Using optB88-vdW in SIESTA 5.4.2, we determine at which pressure the density of ZrAg (P4/nmm) comes to 8.61 g/cm³, within 0.04 g/cm³. Calculations are available only at the following settings: 0, 3, 6, 9 and 12 GPa.

Run one is made at 0 GPa. It gives 8.19 g/cm³. The value so far is too low. Since pressure raises the density, the next setting to try is 3 GPa, which gives 8.41 g/cm³. A linear estimate from the last two results puts the target near 5.7 GPa. We run the closest available setting, 6 GPa, and obtain 8.60 g/cm³. With 8.60 g/cm³ at 6 GPa, the target is met, and we stop after three runs.